### Which of the crystals of four elements has the wanted minimum direct gap

Our target is a minimum direct gap of 1.654 eV, with a tolerance of 0.080 eV, somewhere among 10 crystals of four elements. We calculate the candidates one by one with TPSS in VASP.

Earlier calculations have already provided the mean nearest-neighbour distance of these candidates. They are listed here.

| candidate | mean nearest-neighbour distance (Å) |
|---|---|
| SrZnNF (P4/nmm) | 2.296 |
| K2Mg2SbP (P4mm) | 3.011 |
| ScTaPb2O6 (Fm-3m) | 2.182 |
| AlIn2As2P (Cm) | 2.476 |
| Ba2TaSbO6 (Fm-3m) | 2.231 |
| Cd2GeSn2O8 (C2/m) | 2.015 |
| Al2GaInSb4 (Amm2) | 2.700 |
| KLaTi2O6 (Amm2) | 2.109 |
| YSc2InN4 (R-3m) | 2.304 |
| Ba3ZrTi2O9 (Amm2) | 2.122 |

To choose the next candidate, the workflow relies on earlier results for crystals of four elements: in these, a larger mean nearest-neighbour distance mostly comes with a smaller minimum direct gap. The search begins with Al2GaInSb4, whose minimum direct gap is 0.194 eV. The result is below the target. We move to a crystal with a smaller mean nearest-neighbour distance, ScTaPb2O6 at 2.182 Å, and obtain 2.595 eV. Fitting a straight line to the last two results places the target at a mean nearest-neighbour distance of about 2.385 Å. YSc2InN4, at 2.304 Å, is the closest of those left, and its result is 1.615 eV. Its result is within the tolerance, so the search stops here with this crystal as the answer.